**Selection of a crystal by density from crystals of three elements**

This search looked for a density of 10.2 g/cm³, within 0.3 g/cm³, among 10 crystals of three elements. The density was computed candidate by candidate with LDA in the unnamed code. Known values of the mean atomic mass for the candidates were as follows.

| candidate | mean atomic mass (u) |
|---|---|
| CoAgO2 (R-3m) | 49.7 |
| TaVC2 (P6_3mc) | 64.0 |
| ZrHfO4 (P-4m2) | 55.6 |
| NaIO4 (I4_1/a) | 35.6 |
| FeCu3S4 (P-43m) | 46.8 |
| NiAuSn8 (C222) | 120.5 |
| TaVNi4 (Pmmn) | 77.8 |
| NiPtSi (half-Heusler) | 94.0 |
| Si4GeC3 (P3m1) | 27.6 |
| Zr5Si2C3 (R-3m) | 54.8 |

Earlier data on crystals of three elements linked a higher mean atomic mass with a higher density in most cases. This relation, limited to crystals of three elements, directed the search. The first candidate was Zr5Si2C3, with a calculated density of 6.1 g/cm³. Since the value fell short of the target, NiPtSi was chosen for its higher mean atomic mass of 94.0 u. Its result was 11.2 g/cm³. The last two results, joined by a straight line, pointed to a mean atomic mass of about 86.3 u. Among the remaining crystals, TaVNi4 was closest at 77.8 u, giving 11.1 g/cm³. Too high. A lower mean atomic mass was sought, and TaVC2, at 64.0 u, gave 9.1 g/cm³. After four runs, no crystal was found. The results and the search rule placed the mean atomic mass of the wanted crystal between 64.0 u and 77.8 u, and none of the remaining candidates lay in that interval. The nearest value came from TaVNi4, with 11.1 g/cm³.